# Ir (hcp): density as controlled by biaxial strain in the (0001) plane

The aim is to find the biaxial strain in the (0001) plane at which Ir (hcp) has a density of 21.530 g/cm³ (tolerance 0.050 g/cm³). Calculations were run with LAK in VASP. The available settings are limited to -2, -1, 0, +1 and +2 %.

The search begins at 0 %, which yields 21.706 g/cm³.

The current value is too high, and stretching a crystal usually lowers its density. The search therefore continued with +2 %, which produced 21.164 g/cm³.

From a linear estimate the target should lie at roughly +0.6 %. The run is made at +1 %, the closest available setting, and returns 21.433 g/cm³.

No setting meets the target. The results for the neighbouring settings 0 % and +1 % lie either side of 21.530 g/cm³, but neither falls within the tolerance. The closer of the two is +1 %, at 21.433 g/cm³, and a straight line between them reaches 21.530 g/cm³ at about +0.6 %.